The mean nearest-neighbour distance of TiPtGe (half-Heusler) is to be brought to 2.467 Å, within 0.007 Å. The required share of Pt replaced by Ni is found by runs with PBEsol, done in VASP. Available settings: 0, 25, 50, 75 and 100 %. No other settings can be run.

First, 25 % is tried. It gives 2.481 Å. This is too high. From one run, the direction is not known. So a second run is made at 50 %. It gives 2.463 Å. The result is close enough to 2.467 Å, and the search is complete.